A target formation energy among crystals that contain cobalt

We have 13 crystals that contain cobalt and want the one whose formation energy is −0.1371 eV/atom, give or take 0.0300 eV/atom. Using MACE-MPA-0 in MACE 0.3.16, we compute the formation energy candidate by candidate. From earlier calculations we already know the mean nearest-neighbour distance of each candidate:

```
candidate           mean nearest-neighbour distance (Å)
CoCu2Ag (P6/mmm)                                 2.5399
Co3Ru2W (P3m1)                                   2.5426
Co2Ni2Pt3Ru (P4mm)                               2.6139
Co2Cu3AuSn6 (P312)                               2.5971
Co2Si (P6_3/mmc)                                 2.3217
Co4IrSi10 (I4/mmm)                               2.3357
YTiFe2Co2 (Imm2)                                 2.5619
CoNi6PtSi4 (Pm)                                  2.3236
NdAl4Co (Pmma)                                   2.5449
Al2Co (P2/m)                                     2.4696
MnFeCo2Ni4 (Pmm2)                                2.4897
CoNiRuGe6 (C2/c)                                 2.4748
Fe3Co2Pd7 (P-4m2)                                2.6885
```

Earlier results give a guide for crystals that contain cobalt: when the mean nearest-neighbour distance is larger, the formation energy is mostly higher as well.

First up is Al2Co, with a formation energy of −0.3401 eV/atom.

Since the result is below the target, we pick Co3Ru2W, with a larger mean nearest-neighbour distance of 2.5426 Å. Result: 0.1746 eV/atom.

The last two results, joined by a straight line, suggest a mean nearest-neighbour distance of about 2.4984 Å. Nearest among the rest is MnFeCo2Ni4 with 2.4897 Å, and it comes out at −0.0638 eV/atom.

A straight line through the last two results puts the target at a mean nearest-neighbour distance of about 2.4734 Å. Of those left, CoNiRuGe6 comes nearest (2.4748 Å), and it gives −0.1539 eV/atom.

That matches −0.1371 eV/atom within the tolerance, so this crystal is our answer.